The goal is a band gap of 1.07 eV, with a tolerance of 0.05 eV. We go through 10 crystals that contain germanium one at a time and calculate the band gap with GFN1-xTB in tblite. Earlier calculations give the volume per atom of each candidate, as listed below.

| candidate | structure | volume per atom (Å³) |
|---|---|---|
| Si5Ge6Sn | Pm | 23.789 |
| TiSi4GeN8 | I-4 | 10.662 |
| Si5Ge3 | P3m1 | 22.802 |
| SiGe | C2/m | 23.079 |
| Si5Ge2Pb | R3m | 24.710 |
| GeC | P-6m2 | 12.906 |
| Si5Ge3 | Cmm2 | 22.816 |
| HfSi4GeN8 | F-43m | 9.886 |
| TaSi3Ge4 | P-4m2 | 22.524 |
| Ge15Pb | P3m1 | 25.232 |

The choice follows a trend in earlier results for crystals that contain germanium: where the volume per atom is larger, the band gap is mostly smaller.

For the first candidate, TaSi3Ge4, the calculation yields a band gap of 0.00 eV.

Since the value is too low, the next choice is GeC, with a smaller volume per atom of 12.906 Å³. The calculation returns 1.05 eV.

That identifies the crystal in question, which ends the search after two runs.